Screening crystals that contain silicon for a target density

The target is a density of 7.4 g/cm³, within 0.2 g/cm³, among 14 crystals that contain silicon. We evaluate the candidates singly with PBE in VASP.

The following table lists the mean atomic mass, known beforehand for every candidate.

```
candidate,structure,mean atomic mass (u)
CoNi2IrSi8,P4mm,49
AlAgSi2N4,I-4,31
ZrHfTi2Si4Ge4,C2,64
Mg6SiSn2,Immm,46
HfTi2TaSi4,Pmmm,71
Si3GeSn2,Imm2,66
GaCuSi,P4/nmm,54
TiCoSi3Ge,C2,44
VCo2MoSi2,Fmm2,53
NiSi,NiAs type,43
Ir4Si3Ge,Pm,116
Fe2Co4SiSb,R-3m,62
NaInSi2O6,C2/c,29
Si3Ge13,P3m1,64
```

Earlier work on crystals that contain silicon shows the density mostly rising together with the mean atomic mass, so candidates with a higher mean atomic mass are expected to have a higher density.

Our first calculation, on Si3Ge13, returns 4.6 g/cm³. Since the value lies below the target, we choose a higher mean atomic mass and calculate HfTi2TaSi4 (71 u), which gives 7.5 g/cm³. This crystal is the one the search looks for, so it ends here.